Crystals that contain tin: which one has the wanted volume per atom

Among 10 crystals that contain tin, one with a volume per atom of 12.13 Å³ is sought, within 0.80 Å³. The candidates are calculated one by one with HSE06 in VASP 6.6.1.

Below is the mean atomic mass of each candidate, known before the search.

| candidate | mean atomic mass (u) |
|---|---|
| Ag2HgSnTe3S (Cc) | 119 |
| ZnCuAgSnSe4 (P1) | 84 |
| Be2SiSnSb3As (P1) | 76 |
| SnTe (R3m) | 123 |
| Si3SnO8 (P3) | 28 |
| ZnSnO3 (I4/mcm) | 46 |
| Li8SnPbO8 (Amm2) | 28 |
| TaSn (zinc blende) | 150 |
| MgSnAs2 (I-42d) | 73 |
| SnPbTeSe (Pc) | 133 |

Earlier results for crystals that contain tin show a trend. Those with a higher mean atomic mass mostly have a larger volume per atom. This trend guides the choice of candidates. Candidate one is TaSn. Its calculated volume per atom is 30.93 Å³. The result is above the target. The next candidate should have a lower mean atomic mass. That is ZnSnO3, at 46 u, which gives 11.71 Å³. This matches the target of 12.13 Å³ within the tolerance. The search ends with this crystal.